Target: a mean nearest-neighbour distance of 2.0733 Å, within 0.0200 Å, among 12 crystals that contain nickel. Each candidate is calculated separately with PBE in SIESTA. The candidates, with their mean atomic mass, which is known already:

| candidate | mean atomic mass (u) |
|---|---|
| MgNi3C (Pm-3m) | 42 |
| LiNiSO (R3m) | 28 |
| AlNiCuMo (Pmmm) | 61 |
| NiMoSiGe (P2_1/m) | 64 |
| Ni3PdSi4 (R3) | 49 |
| NiIr2Si6 (Immm) | 68 |
| Ti2CrNiO6 (R3) | 30 |
| NiSi (Pmmn) | 43 |
| InNi (R-3m) | 87 |
| YZnNi4 (Cmmm) | 65 |
| NiAs2 (fluorite) | 70 |
| Al4NiCu2Ag (Pmmm) | 50 |

Among crystals that contain nickel, a higher mean atomic mass has mostly gone with a larger mean nearest-neighbour distance in earlier results, so the search uses that as a guide.

Starting with AlNiCuMo, the calculated mean nearest-neighbour distance is 2.6288 Å. The result is above the target, so the next candidate should have a lower mean atomic mass. LiNiSO has 28 u and comes out at 2.0925 Å. That is the one. Finished after two runs.